Screening lithium vacancies for a target defect formation energy

Using PBE in SIESTA 5.4.2, we calculate the defect formation energy of one candidate after another from 10 lithium vacancies until one comes within 0.2 eV of 1.3 eV.

The following table shows the outward shift of the neighbours of the candidates, as found in earlier calculations.

| candidate | crystal structure | defect | mean outward shift of neighbours (Å) |
|---|---|---|---|
| Li7Sn2 | Cmmm | Li vacancy (site 1 of 6), cell of 35 atoms | −0.2 |
| LiH2BrO | Cmcm | Li vacancy (2-fold site), cell of 39 atoms | 0.2 |
| Li15Si4 | I-43d | Li vacancy (13-fold site), cell of 37 atoms | 0.0 |
| Li16Nb2N8O | R-3 | Li vacancy (next to 6 Li, 3 N and 1 O), cell of 26 atoms | −0.1 |
| LiAl2Ir | Heusler | Li vacancy, cell of 31 atoms | −0.1 |
| NaLiSc2Te4 | P4/mmm | Li vacancy, cell of 31 atoms | 0.0 |
| LiBr | rock salt | Li vacancy, cell of 53 atoms | 0.1 |
| LiHg | CsCl type | Li vacancy, cell of 31 atoms | 0.0 |
| Li | bcc | Li vacancy, cell of 31 atoms | −0.2 |
| LiNbF6 | R-3 | Li vacancy, cell of 31 atoms | 0.0 |

Earlier results for lithium vacancies show that those with a larger outward shift of the neighbours mostly have a higher defect formation energy. This guides the choice of the next candidate.

The search begins with the Li vacancy in LiH2BrO, for which the calculation gives 4.7 eV.

Since the value exceeds the target, the next candidate should have a smaller outward shift of the neighbours. This is the Li vacancy in Li15Si4, at 0.0 Å, which yields 1.3 eV.

Since this agrees with 1.3 eV, the crystal sought has been found, after two runs.